This record follows a search through 9 crystals that contain aluminium for a band gap of 3.633 eV, within 0.100 eV. Each candidate is calculated in turn with PBE, using VASP. Earlier calculations give the mean nearest-neighbour distance for every candidate, as shown in the following table.

```
candidate          mean nearest-neighbour distance (Å)
Al4SbP3 (R3m)                                   2.4152
AlP (zinc blende)                               2.3839
AlIn5As4P2 (Cm)                                 2.5709
Al5Ir (C2/m)                                    2.6593
LaSc2AlO6 (R32)                                 1.9680
Mg2VAlO6 (Cc)                                   1.8039
La2MnAlO6 (R-3)                                 2.0361
Al3GaB2As5P (Cm)                                2.2416
Ce3Al (P6_3/mmc)                                3.0271
```

In earlier results for crystals that contain aluminium, the band gap was mostly smaller when the mean nearest-neighbour distance was larger. The next candidate is chosen with this in mind.

Starting with Al3GaB2As5P, we obtain 0.242 eV. Too low. Moving to a smaller mean nearest-neighbour distance, the search takes LaSc2AlO6, at 1.9680 Å, which returns 3.575 eV. So this is the crystal that was looked for, and no further candidates need to be checked.